## Mean nearest-neighbour distance of CuPt (R-3m) as a function of strain along [0001] under uniaxial stress

The strain along [0001] under uniaxial stress is varied until the calculated mean nearest-neighbour distance of CuPt (R-3m) comes within 0.0010 Å of 2.6553 Å. All runs use MEAM in LAMMPS. No settings other than -1, 0, +1 and +2 % are accessible to calculation.

The first run, at 0 %, gives 2.6687 Å.

With the value too high and the trend unknown, the next run is placed at +2 %, giving 2.6547 Å. As this is within the tolerance of the target value, no further runs were made. The search required two runs.